Tuning the Fermi velocity of Li2CuBi (Heusler) by pressure

This search aimed to find the pressure that brings the Fermi velocity of Li2CuBi (Heusler) to 8.02 ×10⁵ m/s, within 0.05 ×10⁵ m/s. All runs used r2SCAN+D3(BJ) in GPAW. We did not relax the structures again. They had been relaxed earlier with PBEsol. Runs were only possible at 0, 4, 8, 12 and 16 GPa.

Starting at 16 GPa, we obtained 8.36 ×10⁵ m/s. After the first run at the end of the range gave too high a value, the only settings left were on one side of it. We ran 8 GPa next. The result was 7.93 ×10⁵ m/s. The target was bracketed by 8 GPa and 16 GPa. We ran 12 GPa next, between the two, and obtained 8.16 ×10⁵ m/s. No setting met the target. 8 GPa and 12 GPa are neighbours among the available settings and their results bracket 8.02 ×10⁵ m/s, but neither was within the tolerance. The closest was 8 GPa, with 7.93 ×10⁵ m/s. A straight line between the two results reaches the target at about 9.6 GPa.